Crystals that contain silicon: search by shear modulus

Which of 17 crystals that contain silicon has a shear modulus of 23.6 GPa, within 5.0 GPa? We calculate the shear modulus one candidate at a time with rigid-ion Morse in LAMMPS. For each candidate, we already know the volume per atom from previous calculations. The table collects these values.

```
candidate	structure	volume per atom (Å³)
ZrSi2GeO8	C2/m	9.640
Li4MgZnSiGeO8	Pm	10.618
Mn2SiO4	spinel	10.558
Si6GeSnO16	C2	14.830
SnSiO4	Pnc2	10.524
Zr2TiSiO8	Cmmm	11.046
Li2Al2Si3GeO12	P1	10.038
SiGeO4	Cmmm	8.868
SnSiO4	P-3m1	22.280
SiO2	P3_121	12.676
MgSiO3	R-3	9.257
Mg3ZnSi2O8	P-3m1	10.671
TiSiO4	P-42_1m	9.385
SiGe3O8	C2/m	9.139
Sr2SiGeO6	Fm-3m	10.828
ZrSi2GeO8	P-1	9.648
MgZn3Si2Sn2O12	R3	10.178
```

The choice of candidates follows earlier results for crystals that contain silicon, in which those with a larger volume per atom mostly show a lower shear modulus.

The first candidate is ZrSi2GeO8 (C2/m), and its shear modulus comes out as 134.1 GPa.

Too high, so we pick Si6GeSnO16, with a larger volume per atom of 14.830 Å³, and get 26.6 GPa.

This crystal matches the target of 23.6 GPa, and the search ends.